# A crystal with a chosen mean nearest-neighbour distance among crystals of space group P-3m1

Which of these 11 crystals of space group P-3m1 comes to a mean nearest-neighbour distance of 2.4931 Å, within 0.0400 Å? Each is calculated in turn with rev-vdW-DF2 using CP2K.

The table below gives the known mean atomic mass of every candidate.

| candidate | mean atomic mass (u) |
|---|---|
| HfPtSe2S2 | 99.27 |
| Cd2Bi2Se5 | 115.29 |
| ZrPtSe2S2 | 84.73 |
| Cs2PtF6 | 63.88 |
| Ta2Nb4C3 | 85.51 |
| BiTe | 168.29 |
| TaNbN2 | 75.47 |
| ZrHf2S6 | 71.17 |
| CdGe2I6 | 113.23 |
| Ba2Bi2Se5 | 120.83 |
| TaWS4 | 82.17 |

Within crystals of space group P-3m1, earlier results link a higher mean atomic mass to a larger mean nearest-neighbour distance in most cases. This points the search to the next candidate.

The calculation for Ta2Nb4C3, the first candidate, gives 2.1955 Å. The last value is too low. A higher mean atomic mass points to Cd2Bi2Se5, at 115.29 u, which gives 2.8783 Å. A straight line through the last two results puts the target at a mean atomic mass of about 98.49 u. Of the remaining candidates, HfPtSe2S2 comes nearest, with 99.27 u, and it gives 2.5443 Å. No crystal meeting the condition was found in three runs. Taken together with the guiding rule, the results narrow the wanted mean atomic mass to the interval between 85.51 u and 99.27 u. The untried candidates all lie outside it, so the search ends. The closest value obtained was 2.5443 Å, for HfPtSe2S2.